One at a time, 13 crystals that contain aluminium are calculated with AM05 in SIESTA 5.4.2 until one shows a maximum zone-centre phonon frequency without LO shift of 629.41 cm⁻¹, within 10.00 cm⁻¹. The table below lists the mean atomic mass, already known, for each candidate.

| candidate | structure | mean atomic mass (u) |
|---|---|---|
| AlIn2SbAs2 | Imm2 | 88 |
| AlAs | wurtzite | 51 |
| Al2NiRh | Heusler | 54 |
| AlIn2As3 | Imm2 | 80 |
| Ba2TaAlO6 | Fm-3m | 58 |
| ZnAl3 | Cu3Au type | 37 |
| LiAl5S8 | F-43m | 28 |
| AlRu2W | Heusler | 103 |
| AlGaCo2 | P4/mmm | 54 |
| Al4AsP3 | P-4m2 | 34 |
| AlRu2Mo | Heusler | 81 |
| ScAlN2 | P4/mmm | 25 |
| Al2Pt | antifluorite | 83 |

For crystals that contain aluminium, earlier results indicate that the maximum zone-centre phonon frequency without LO shift is mostly lower where the mean atomic mass is higher. The search uses this as a guide. Calculated first, AlRu2Mo gives 327.94 cm⁻¹. Too low a result calls for a lower mean atomic mass, and LiAl5S8, with 28 u, gives 473.98 cm⁻¹. Next, because the value is too low, comes ScAlN2, whose mean atomic mass of 25 u is lower. Its result is 635.33 cm⁻¹. Since this is within the tolerance of the target value, this crystal is the one that was looked for, found after three runs.